The question was which of these 10 crystals of space group Cm reaches a formation energy of −1.4467 eV/atom, give or take 0.0500 eV/atom. I worked through them one by one with PBEsol in VASP 6.6.1. I already had the volume per atom of every candidate from previous calculations, listed below.

| candidate | volume per atom (Å³) |
|---|---|
| NbVW2Si5 | 13.84 |
| Na2IBrO6 | 21.01 |
| Tl2CdSnSb4 | 35.51 |
| LaAs3O8 | 12.57 |
| Ti3TaSi8 | 14.09 |
| Mn3InAuO8 | 11.04 |
| Zr3NbMo2N6 | 11.19 |
| Na4VInO6 | 14.87 |
| NbWAsP3 | 15.52 |
| Mg3ZnTe4 | 32.00 |

From what we already know about crystals of space group Cm, a higher formation energy usually comes with a larger volume per atom. That guided the next pick.

I began with NbWAsP3 and found a formation energy of −0.5430 eV/atom. That was too high. I tried Zr3NbMo2N6 next, with a volume per atom of 11.19 Å³, which is smaller, and found −1.2147 eV/atom. The result exceeded the target, and a candidate with a smaller volume per atom was chosen, Mn3InAuO8 at 11.04 Å³. This gave −1.4304 eV/atom. That makes this the crystal I was after, matching −1.4467 eV/atom closely enough.